The task is to determine the share of Sn replaced by Pb that brings the density of SiGeSn2 (Pmm2) to 6.44 g/cm³ within 0.10 g/cm³. All runs use LDA in CP2K. The set of permitted settings is 0, 25, 50 and 100 %. Runs outside this set are not possible.

Starting at 25 %, the calculation gives 5.92 g/cm³. This is below the target. One run does not show which direction to go, so a second run is made at 0 %. It gives 5.31 g/cm³.

From a straight line through the two latest results, the target falls at roughly 46 %. The closest available setting is 50 %. It yields 6.50 g/cm³. The target of 6.44 g/cm³ is met within tolerance, and the search stops here.